Looking for a crystal with a chosen elastic constant C12 among crystals of three elements

I tried to identify which of 9 crystals of three elements has an elastic constant C12 matching 72.9 GPa within 4.0 GPa. For this I ran r2SCAN calculations in the unnamed plane-wave code, one candidate at a time.

The table below lists the volume per atom of each candidate, taken from earlier calculations.

```
candidate          volume per atom (Å³)
TiAl2Ag (P-6m2)                    16.3
CuPdSn2 (P-3m1)                    19.3
SrCuN (P6_3/mmc)                   15.1
Ni2AuSn (Heusler)                  14.4
Al3CuPt (P3m1)                     15.4
TaAlPt2 (P4/mmm)                   15.2
VSiC2 (P3m1)                       10.9
In2SbP (P-4m2)                     30.2
LiCo2Sn (Heusler)                  12.7
```

For crystals of three elements, earlier results suggest that the elastic constant C12 is mostly lower when the volume per atom is larger. I used this rule to pick candidates.

My first calculation was for Al3CuPt, with a result of 90.1 GPa. The value was too high. I therefore picked TiAl2Ag, with a larger volume per atom of 16.3 Å³, and got 74.2 GPa. I took this crystal as the answer, having made two runs.